I want to find, among 12 crystals of space group I4/mmm, one with a mean nearest-neighbour distance of 2.83 Å, within 0.04 Å. I compute the candidates one after another with PBEsol in VASP 6.6.1.

The mean atomic mass is already known for each candidate:

| candidate | mean atomic mass (u) |
|---|---|
| InAu2 | 169.59 |
| BaGe4 | 85.57 |
| AgPt2BiO4 | 96.38 |
| Pt3W | 192.27 |
| ZrTi2C3 | 37.17 |
| KCo2Se2 | 62.98 |
| LuOs2Si2 | 122.32 |
| Pb5Se4S | 138.39 |
| LaMn2Si2 | 60.99 |
| VPt8 | 179.06 |
| Sn3TeSe2 | 106.95 |
| Sc2BC2 | 24.95 |

For crystals of space group I4/mmm, earlier results show the mean atomic mass and the mean nearest-neighbour distance mostly rising together: a higher mean atomic mass, a larger mean nearest-neighbour distance. I choose the candidates with this in mind.

I start with Sn3TeSe2. Its mean nearest-neighbour distance comes out as 2.97 Å.

Too high. The next candidate has a lower mean atomic mass: BaGe4 (85.57 u). The result is 2.83 Å.

The result is close enough to 2.83 Å, so this crystal is my answer.